Target: a pressure of 1.4 GPa for InP (zinc blende), with a tolerance of 0.2 GPa. We vary the volume per atom and calculate each case with r2SCAN+D4 in VASP. Any run has to use one of 24.16, 24.491, 24.663, 24.833, 25.001, 25.167, 25.332, 25.511, 25.67, 26.021 and 26.531 Å³. Settings in between are not available.

The first calculation is at 24.833 Å³, and it gives 1.9 GPa. So far the result is too high. The physics helps here: a smaller volume means a higher pressure. Following that, we run 25.167 Å³ and obtain 0.9 GPa. From the last two runs, a straight line gives about 25.00 Å³. Closest available is 25.001 Å³, which gives 1.4 GPa. The search ends at 25.001 Å³ with 1.4 GPa, after three runs.